## Worked example: finding the strain along [001] under uniaxial stress at which SiGe (zinc blende) reaches a chosen mean nearest-neighbour distance

The task: find the strain along [001] under uniaxial stress at which SiGe (zinc blende) has a mean nearest-neighbour distance of 2.4065 Å, give or take 0.0005 Å. Each trial is a MACE-MPA-0 calculation run in MACE 0.3.16. The available settings are limited to -3.6, -2.4, -1.2 and 0 %.

At −2.4 %, the first calculation gives 2.4093 Å.

So far the result is too high. Here it helps that stretching a crystal usually moves its atoms apart. Following that, we move to −3.6 %, which gives 2.4066 Å. That is close enough to the target of 2.4065 Å, and we can stop.